## Search over biaxial strain in the (001) plane for the density of Al4As2PN (Cm)

Goal: find the biaxial strain in the (001) plane at which the density of Al4As2PN (Cm) reaches 3.321 g/cm³, within 0.009 g/cm³. Calculated with MACE-MPA-0 in MACE. We can compute at -3, -1.5, 0, +1.5 and +3 % and at no other settings.

Run 1, at 0 %, gives 3.340 g/cm³. So far the value is too high. We know that stretching a crystal usually lowers its density. That points to +3 %, which gives 3.252 g/cm³. Target lies between the results at 0 % and +3 %. Next: +1.5 %, in between. It gives 3.295 g/cm³. None of the settings gives a result within the tolerance. The target, 3.321 g/cm³, lies between the results of the neighbours 0 % and +1.5 %. 0 % is nearest, with 3.340 g/cm³. A straight line between them gives about +0.6 % at the target.